### LaAlAu3Si (P2/m): setting the mean nearest-neighbour distance by changing the strain along [100] under uniaxial stress

For LaAlAu3Si (P2/m), the strain along [100] under uniaxial stress is changed until the mean nearest-neighbour distance is 2.7541 Å, within 0.0020 Å. All runs are done with PBE in GPAW. Only the values -4.5, -3, -1.5 and 0 % can be sampled in the calculations.

The starting point is 0 %. It gives 2.7901 Å. The last value was too high. It is known that stretching a crystal usually moves its atoms apart. This points to -3 % as the next setting. The run gave 2.7688 Å. The last two runs, joined by a straight line, point to about -5.1 %. At -4.5 %, the nearest available setting, the result is 2.7529 Å. The result is within the tolerance, so the search stops. In total we made three runs.

The following table gives all runs above, in the sequence in which they were made.

```
strain (%)	mean nearest-neighbour distance (Å)
0	2.7901
-3	2.7688
-4.5	2.7529
```